**Tuning the density of AlInAs2 (P-4m2) by pressure**

For AlInAs2 (P-4m2), the density depends on the pressure. This search finds the pressure that gives a density of 4.846 g/cm³, within 0.007 g/cm³. The calculations are done with SCAN in VASP 6.6.1. Calculations are restricted to the settings 0, 0.5, 1 and 2 GPa.

At 0 GPa, the first run gives 4.777 g/cm³.

The current value is too low. It is known that pressure raises the density. The search therefore moves to 1 GPa, which gives 4.847 g/cm³.

The result matches the target of 4.846 g/cm³ within the tolerance. No further runs are needed.

The exact target of 4.846 g/cm³ corresponds to about 0.986 GPa, interpolated from the runs.